# Pressure needed for a chosen shear modulus in MoSi2 (I4/mmm)

Goal: find the pressure that gives MoSi2 (I4/mmm) a shear modulus of 171.74 GPa, to within 0.70 GPa. Each run is a PET-OMAD-S calculation in UPET. Calculations exist for 0, 1.5, 3, 4.5 and 6 GPa and for no other settings.

At 0 GPa, the first run gives 158.76 GPa. After a first run at the end of the range that came out too low, only one direction is left. 3 GPa gives 165.32 GPa.

From the last two runs, a straight line hits the target at roughly 5.9 GPa. At 6 GPa, the closest setting, the result is 171.77 GPa. This is within the tolerance, so the search ends.

Here are all the runs, in the order they were carried out.

```
pressure (GPa)  shear modulus (GPa)
0                            158.76
3                            165.32
6                            171.77
```